## Target ionisation energy for Mg2Ge (antifluorite): search over the thickness of a film with (111) faces

At which thickness of a film with (111) faces does the ionisation energy of Mg2Ge (antifluorite) reach 3.304 eV, within 0.006 eV? We answer this with PBEsol calculations in ABINIT 10.8.3. The available settings are 7.3, 11, 14.7 and 18.4 Å. No other settings can be run.

We start at 18.4 Å. The result is 3.285 eV. The first run was at an end of the available range, and the result came out too low. This leaves settings on one side only. The next choice is 11 Å, which gives 3.337 eV. The target is bracketed by 11 Å and 18.4 Å. A run at 14.7 Å, in between, gives 3.304 eV. This value is within the tolerance of the target. The search took three runs in total.